Which of 12 crystals that contain manganese has a band gap of 1.36 eV, within 0.10 eV? The band gap is calculated with PBEsol+U in SIESTA 5.4.2, one candidate at a time. These calculations use geometries relaxed earlier with PBEsol. Candidates with their known mean atomic mass:

```
candidate   structure  mean atomic mass (u)
TaMn2AlO6       Fm-3m                 41.38
NaMnO2            P-1                 27.48
Li2MnF5          C2/c                 20.48
Li2MnO2         P-3m1                 20.16
BaSrMnWO6       F-43m                 55.97
MnZnO3            R-3                 33.66
LiMnPO4          Pnma                 22.41
MnAl2O4        spinel                 24.70
MnGa2O4        spinel                 36.91
Ba2MnHgO4      P4/mmm                 74.27
Li2Mn3CoO8        R3m                 26.12
MnSnO3            R-3                 44.33
```

In earlier results for crystals that contain manganese, a smaller band gap was mostly found together with a higher mean atomic mass. This steers the choice.

Started with NaMnO2. Its band gap comes out at 2.33 eV.

Result above target. Next candidate MnSnO3, whose mean atomic mass of 44.33 u is higher. It gives 0.79 eV.

The last two results, joined by a straight line, meet the target at a mean atomic mass of about 38.09 u. Of the remaining crystals, MnGa2O4 (36.91 u) is closest. It gives 1.87 eV.

Linear estimate from the last two results: target near a mean atomic mass of 40.41 u. Closest remaining candidate is TaMn2AlO6 (41.38 u). Result: 1.30 eV.

Search finished with TaMn2AlO6, at 1.30 eV, after four runs.